### Finding the biaxial strain in the (001) plane that gives ZrSi2GeO8 (C2/m) a set band gap

At which biaxial strain in the (001) plane would the band gap of ZrSi2GeO8 (C2/m) come to 3.57 eV, within 0.01 eV? We answered this with r2SCAN runs in VASP. The available runs covered 0, +0.8, +1.6 and +2.4 % and no other settings.

At +1.6 %, the first result was 3.52 eV. The value was below the target, and the direction was not yet known, so we tried +2.4 % next. This gave 3.47 eV. Following a straight line through the previous two runs to about +0.80 %, we ran at the nearest setting, +0.8 %, and obtained 3.56 eV. It was within the tolerance, so the search stopped there.